Question: at which strain along [0001] under uniaxial stress does the density of LiSbTe2 (P-3m1) reach 5.65 g/cm³, within 0.01 g/cm³? Calculations with r2SCAN in VASP answer it. Runs are possible only at -3, -2, -1 and 0 %.

The first try uses 0 % and yields 5.55 g/cm³.
Because stretching a crystal usually lowers its density, a value that is too low calls for a step toward -1 %. That run yields 5.59 g/cm³.
The direction is right, but the step is too short. At -2 %, the value becomes 5.62 g/cm³.
A straight line through the last two runs reaches the target near -3.0 %. The nearest available setting is -3 %, which gives 5.65 g/cm³.
That is within the tolerance. The search ends after four runs.